We look for the pressure that gives W2Te3Se (P3m1) a lattice parameter a of 3.390 Å, within 0.004 Å, using PBE+D3(BJ) calculations in VASP. The available runs cover 0, 2, 4 and 6 GPa and nothing in between.

The search opens at 0 GPa, where the result is 3.443 Å.

The value so far is too high. Since pressure usually shortens the lattice parameters, the next setting to try is 2 GPa, which gives 3.414 Å.

Treating the change between the last two runs as linear, we expect the target near 3.7 GPa. The run at 4 GPa, the nearest available, gives 3.389 Å.

This result falls inside the tolerance, and the search stops here.